### Biaxial strain in the (0001) plane required for a target density in GaB5PN5 (P3m1)

Target: a density of 4.143 g/cm³ for GaB5PN5 (P3m1), within 0.020 g/cm³. Parameter: biaxial strain in the (0001) plane. Method: PET-OMat-S in UPET 0.3.1. Settings other than -2.4, -1.2, 0, +1.2 and +2.4 % cannot be run.

Run 1 at 0 % gives 4.025 g/cm³. The last value is too low. Because stretching a crystal usually lowers its density, the search moves to −2.4 %. The result there is 4.191 g/cm³. A straight line through the last two points meets the target at about −1.7 %, so the next run is at −1.2 %, the nearest available setting. It gives 4.107 g/cm³. No setting satisfies the tolerance. The neighbouring settings −2.4 % and −1.2 % bracket the target of 4.143 g/cm³, and of these −1.2 % comes closest, with 4.107 g/cm³. Interpolating linearly between them places 4.143 g/cm³ at about −1.7 %.

A complete list of the runs, in order of execution, follows.

| strain (%) | density (g/cm³) |
|---|---|
| 0 | 4.025 |
| −2.4 | 4.191 |
| −1.2 | 4.107 |